At what share of S replaced by Te does the mean nearest-neighbour distance of Cd6SeS5 (Cm) reach 2.6006 Å, within 0.0060 Å? To be settled by Stillinger-Weber calculations in LAMMPS. The available settings are 0, 40, 60, 80 and 100 %. No runs are possible between or beyond them.

Run 1, at 0 %, gives 2.5316 Å. A value below the target at the end of the range leaves only one direction open. The run with 60 % comes next and gives 2.6185 Å. Drawing a straight line through the last two points puts the target near 48 %. The closest setting on offer is 40 %. Result: 2.5907 Å. The target of 2.6006 Å lies between the results of the neighbouring settings 40 % and 60 %. Both fall outside tolerance, so the search stops here. 40 % is the nearer, at 2.5907 Å. A straight line between them meets the target at roughly 47 %.

For reference, the full list of runs, in the sequence they were done:

```
share replaced (%)  mean nearest-neighbour distance (Å)
0                                                2.5316
60                                               2.6185
40                                               2.5907
```